# Formation energy across crystals of space group Pmma

Target: a formation energy of −0.5098 eV/atom, within 0.0900 eV/atom. The candidates are 13 crystals of space group Pmma. We run PBE calculations in VASP, one crystal after another. The mean nearest-neighbour distance of every candidate is already known from earlier calculations. Here they are.

```
candidate  mean nearest-neighbour distance (Å)
AuP2I                                    2.484
Hf2SiGe                                  2.741
CoNiP2                                   2.298
VNiMo2Si2                                2.445
PdIr3SiGe                                2.501
SiGeO4                                   1.653
WMoO5                                    1.904
InAu3O2                                  2.116
Sr6SiGeO2                                2.688
TiSiO4                                   1.687
InCu3O2                                  1.959
AuTe2I                                   2.910
In4Bi3Sb                                 3.119
```

Earlier results for crystals of space group Pmma show a trend. Those with a larger mean nearest-neighbour distance mostly have a higher formation energy. We use this to guide the choice.

For AuTe2I, the first candidate, we get −0.1532 eV/atom. Above target. The next choice is Hf2SiGe, with a smaller mean nearest-neighbour distance of 2.741 Å. Its result is −0.4621 eV/atom. This crystal meets the target of −0.5098 eV/atom within the tolerance. We stop here, after two runs.